For B4PN3 (Cm), we look for the biaxial strain in the (001) plane that brings the volume per atom to 7.275 Å³, within 0.020 Å³. The runs are done with PBEsol in VASP. Runs can only be done at -1.5, -0.75, 0, +0.75 and +1.5 %. Nothing in between is available.

We start at -0.75 % and obtain 7.188 Å³.

The value so far is too low. Since stretching a crystal usually gives it more volume, the next run moves to 0 %, which gives 7.269 Å³. This lies within the tolerance, and the search ends.